Computational screening of crystals that contain boron by mean nearest-neighbour distance

One at a time, 15 crystals that contain boron are calculated with SevenNet-0 in SevenNet until one gives a mean nearest-neighbour distance of 2.1526 Å within 0.0300 Å.

The mean atomic mass of each candidate is already known and listed below.

\begin{tabular}{lrr}
\hline
candidate & structure & mean atomic mass (u) \\
\hline
AlBN2 & P-4m2 & 16.5 \\
ScB2N3 & C2/m & 18.1 \\
Sc9In2SnB3 & P-3m1 & 52.4 \\
TiB & Pnma & 29.3 \\
NbB & Cmcm & 51.9 \\
ScGaB2N4 & P-42m & 24.0 \\
Nb2B & CdI2 type & 65.5 \\
NbB2 & P6/mmm & 38.2 \\
GaAu2BC2 & P-6m2 & 83.1 \\
AlB3Sb2N2 & P3m1 & 41.4 \\
CoB4 & Pnnm & 20.4 \\
ZrHfB2 & P4/mmm & 72.8 \\
Sc2BC2 & I4/mmm & 24.9 \\
Fe6SiGeB & P-6 & 49.6 \\
TaB2 & P6/mmm & 67.5 \\
\hline
\end{tabular}

Guided by earlier results for crystals that contain boron, in which a higher mean atomic mass mostly accompanies a larger mean nearest-neighbour distance, the search picks candidates accordingly.

The first candidate, Nb2B, gives a mean nearest-neighbour distance of 2.2701 Å. A lower mean atomic mass is needed, and Sc9In2SnB3 (52.4 u) is calculated next, returning 2.5311 Å. With Sc9In2SnB3, the rule of thumb based on mean atomic mass fails, and the result moves away from the target. The search continues. Next is ScGaB2N4, whose mean atomic mass of 24.0 u is lower. Its result is 1.7393 Å. A straight line through the last two results puts the target at a mean atomic mass of about 38.8 u. Closest among those left is NbB2 (38.2 u), which gives 2.0172 Å. The linear estimate for mean atomic mass is about 45.1 u. Of the remaining candidates, AlB3Sb2N2 (41.4 u) is nearest and returns 1.8753 Å. For AlB3Sb2N2, the value departs from the target despite the guidance from mean atomic mass. Other factors evidently matter, and the search goes on. Since the value is too low, NbB is tried next, having a higher mean atomic mass of 51.9 u. It yields 2.1586 Å. Since this agrees with the target of 2.1526 Å, the search ends with this crystal.